# Finding the right pressure for a chosen volume per atom in Na2Te (antifluorite)

We look for the pressure that gives Na2Te (antifluorite) a volume per atom of 26.100 Å³, within 0.300 Å³. Each run is a PBEsol calculation in VASP 6.6.1. Runs were possible at a fixed set of settings only. These were 0, 2, 4 and 6 GPa.

The first run is at 0 GPa. It gives 31.589 Å³. The current value is too high. Here the physics helps, since pressure lowers the volume per atom. The next setting is therefore 4 GPa. It gives 27.379 Å³. A linear estimate puts the target at roughly 5.2 GPa. We try 6 GPa, the nearest setting, and get 26.066 Å³. That meets the target of 26.100 Å³. The answer is 6 GPa, with 26.066 Å³, found after three runs.